## The volume per atom of Sr2TaBiO6 (R-3) as the biaxial strain in the (0001) plane is varied

Using CP2K and optB88-vdW, we look for the biaxial strain in the (0001) plane at which the calculated volume per atom of Sr2TaBiO6 (R-3) equals 15.65 Å³, allowing a deviation of 0.03 Å³. Keep in mind that runs are available only at 0, +1, +2 and +3 %, so the answer has to be one of these values.

Our first run is at 0 %, and it comes out at 15.05 Å³. Our current result is too low, and we know that stretching a crystal usually gives it more volume. This tells us which side of the range to search, and the next run, with +1 %, gives 15.23 Å³. If we draw a straight line through the two most recent results, it meets the target near +3.3 %. We therefore run at +3 %, the closest setting we can use, and get 15.64 Å³. That is close enough to the target of 15.65 Å³, and the search stops after three runs.